At which biaxial strain in the (100) plane does H3Se2C4NO (P-1) attain a volume per atom of 13.00 Å³, within a tolerance of 0.02 Å³? Calculations with r2SCAN+D3(BJ) in VASP 6.6.1 are used to answer this. Calculations are available only at the following settings: -0.8, 0, +0.8 and +1.6 %.

The search begins at +1.6 %, where the result is 13.09 Å³. With the value too high, the relation that stretching a crystal usually gives it more volume determines the side on which to continue. The run at +0.8 % returns 13.03 Å³. The change was in the correct direction but insufficient. Continuing to -0.8 % gives 12.87 Å³. Since the results at -0.8 % and +0.8 % bracket the target, a run at the intermediate setting 0 % follows, yielding 12.95 Å³. The workflow reports no setting within the tolerance. The target of 13.00 Å³ falls between the results for the adjacent settings 0 % and +0.8 %. The smaller deviation occurs at +0.8 %, which gives 13.03 Å³, and a straight-line interpolation between the two results reaches the target at about +0.50 %.